For Zn4TeS3 (Cm), the biaxial strain in the (001) plane giving a minimum direct gap of 1.766 eV, within 0.007 eV, is located through HSE06@PBE calculations in GPAW 26.7.0. Before the calculations, each structure was relaxed with r2SCAN. Calculations can be set up at -3, -2, -1 and 0 % and at no other settings.

Starting at −2 % gives 1.694 eV. This is too low, and one run does not show which direction raises it. A second run at −3 % gives 1.632 eV. From a straight line through the last two points, the target lies near −0.8 %. At −1 %, the nearest setting, the result is 1.744 eV. The last step went the right way but not far enough. The next run, at 0 %, gives 1.778 eV. Look at −1 % and 0 %. No other setting lies between them. The target of 1.766 eV falls between their results. But both results miss the tolerance. So the search ends with 0 % as the closest, at 1.778 eV. Drawing a straight line between the two results gives about −0.4 %.